We determine the strain along [001] under uniaxial stress at which the transverse strain of Ga2B3P5 (Imm2) reaches 0.3 % to within 0.1 %, using PBEsol calculations in VASP 6.6.1. The settings considered here are limited to -2.4, -1.2, +1.2 and +2.4 %.

The search begins at +2.4 %, where the value is -0.6 %. The present value is too low. Because a crystal that is stretched in one direction usually shrinks across it, the appropriate next setting is +1.2 %, and this yields -0.3 %. The last two runs, joined by a straight line, indicate a setting of about -1.2 %. The nearest available choice is -1.2 %, returning 0.3 %. The result agrees with 0.3 % to within the tolerance, so the search ends here, after three runs in total.